## Adjusting the minimum direct gap of MgZnO2 (Cm) by varying the strain along [001] under uniaxial stress

Which strain along [001] under uniaxial stress brings the minimum direct gap of MgZnO2 (Cm) to 2.37 eV, within 0.01 eV, was established by successive r2SCAN calculations with the unnamed code. Before the calculations, the structures were relaxed with PBE. Only the settings 0, +1.5, +3 and +4.5 % can be examined, as the runs are restricted to these values.

The value obtained at +4.5 %, the starting point, is 2.26 eV. With the first run placed at one end of the range of settings and its result too low, the remaining candidates all lay on one side, and the following run, at +1.5 %, gave 2.34 eV. Drawing a straight line through the last two points suggests a setting of about +0.4 %. The calculation at 0 %, the nearest possible value, gives 2.37 eV. This is close enough to the target of 2.37 eV, and the search ended after three runs.